We now ask which of 9 crystals that contain zirconium has a density of states near the Fermi level of 0.28 states/eV per atom, within 0.02 states/eV per atom, calculating the density of states near the Fermi level for one candidate at a time with LDA in GPAW. We already know the mean atomic mass of all the candidates, and it is given in the following table.

```
candidate          mean atomic mass (u)
ZrCu (CsCl type)                     77
ZrS (P4/nmm)                         62
Zr2InAg (P4mm)                      101
ZrRu (CsCl type)                     96
ZrTiCN (P4/mmm)                      41
Zr3C2 (P-3m1)                        60
ZrRu2MoN2 (P4mm)                     70
ZrTiSi2 (P2_1/m)                     49
ZrAlNi2 (Heusler)                    59
```

Within crystals that contain zirconium, earlier results show that a higher density of states near the Fermi level is mostly found together with a higher mean atomic mass, and we let this guide the choice.

For the first candidate, ZrS, the density of states near the Fermi level comes to 0.64 states/eV per atom. This is too high, so a crystal with a lower mean atomic mass is chosen next: ZrTiSi2, with a mean atomic mass of 49 u. It gives 0.29 states/eV per atom. That falls within the tolerance, so the search ends here with this crystal after two runs.